### Films that contain magnesium screened for a target work function

The goal is a work function of 3.24 eV, within 0.04 eV, and the candidates are 11 films that contain magnesium. Calculations with PBEsol in VASP 6.6.1 are done for one candidate at a time. The following table gives the mean nearest-neighbour distance of the candidates, based on earlier calculations.

| candidate | crystal structure | film | mean nearest-neighbour distance (Å) |
|---|---|---|---|
| MgSb2(010) | P2_1/m | 8.1 Å | 2.84 |
| Mg2ZnCdO4(11-20) | R-3m | 4.6 Å | 2.07 |
| MgNi4S6(0001) | R-3 | 10.7 Å | 2.24 |
| LuYMgAl(110) | F-43m | 5.1 Å | 3.02 |
| MgAl4(010) | P-1 | 4.7 Å | 2.79 |
| Mg4AlSb(11-20) | R-3m | 7.0 Å | 2.78 |
| Mg3Cd(10-11) | – | 7 Å, Cd at the surface | 2.98 |
| Mg3Ag(0001) | P6_3/mmc | 7.3 Å | 2.97 |
| LuMg(11-20) | WC type | 6.5 Å | 3.19 |
| Mg2Al3Cu2Ge(001) | – | 14 Å, Ge at the surface | 2.51 |
| Mg5Pb(10-10) | P-62m | 4.8 Å | 3.12 |

Earlier results for films that contain magnesium show that those with a larger mean nearest-neighbour distance mostly have a smaller work function. This guides the choice of candidates.

1. A first calculation for Mg2Al3Cu2Ge(001) gives a work function of 4.59 eV.
2. This is too high, so the next candidate has a larger mean nearest-neighbour distance: LuMg(11-20), whose mean nearest-neighbour distance is 3.19 Å. It gives 3.23 eV.

This crystal meets the requirement, and the search ends here.